### Which strain along [010] under uniaxial stress gives the uniaxial stress we want for Ta2VMoP4 (Pm)

This search looks for the strain along [010] under uniaxial stress at which the uniaxial stress of Ta2VMoP4 (Pm) hits −1.9 GPa to within 0.4 GPa, using PBE as implemented in VASP. Runs are possible only at -2, -1, +1 and +2 %.

At +1 % the result is 1.9 GPa.

Our last value was too high, and since more stretching needs more tensile stress, we know where to look next. The run at −2 % gives −4.1 GPa.

The linear estimate from the two latest results is about −0.9 %. At −1 %, the nearest available setting, the result is −2.0 GPa.

This is close enough to the target of −1.9 GPa, and the search stops after three runs.